This search looks for the share of Ge replaced by Si that gives Ge3SnO8 (P2) a refractive index of 1.963, within 0.010. All runs use PBEsol in VASP 6.6.1. The available settings are 0, 33.3, 66.7 and 100 %. No others can be run.

Starting point: 33.3 %. Result: 2.088.

The value lies above the target. A second run at 0 % should show the direction. It gives 2.161.

A straight line through the last two runs reaches the target at about 90 %. The nearest available setting is 100 %. It gives 1.957.

This is close enough. The search is complete after three runs.

Below is the full list of runs, kept in the order they were made.

| share replaced (%) | long-wavelength refractive index |
|---|---|
| 33.3 | 2.088 |
| 0 | 2.161 |
| 100 | 1.957 |